The aim is to find the biaxial strain in its plane at which MnH2O2 (single layer) has an ionisation energy of 3.207 eV, within 0.008 eV. Method: HSE06 in VASP. The crystal structures were relaxed beforehand with PBEsol. The search is limited to -1, 0, +1 and +2 %, as runs at other settings are not possible.

The first run, at 0 %, gives 3.237 eV. The value is above the target. With one run the direction is unknown, so a second run follows at +2 %. It gives 3.375 eV. Moving the other way, to −1 %, gives 3.210 eV, after the last step led away from the target. This meets the target of 3.207 eV within the tolerance, and the search ends after three runs.